### Si5Ge3Sn2 (R3m): finding the strain along [0001] under uniaxial stress that gives a chosen mean nearest-neighbour distance

We seek the strain along [0001] under uniaxial stress at which the mean nearest-neighbour distance of Si5Ge3Sn2 (R3m) comes to 2.429 Å, within 0.002 Å. Each run is a calculation with PET-MAD-S 1.6 in UPET. Only the settings -2.4, -1.2, 0, +1.2 and +2.4 % can be computed.

Starting at +2.4 %, we obtain 2.460 Å. At this stage the value is too high. Because stretching a crystal usually moves its atoms apart, the search moves to +1.2 %. The result is 2.449 Å. A linear estimate from the last two runs puts the target near -1.0 %. We run at -1.2 %, the closest available setting, and obtain 2.428 Å. With this result the target is met within the tolerance. In total the search took three runs.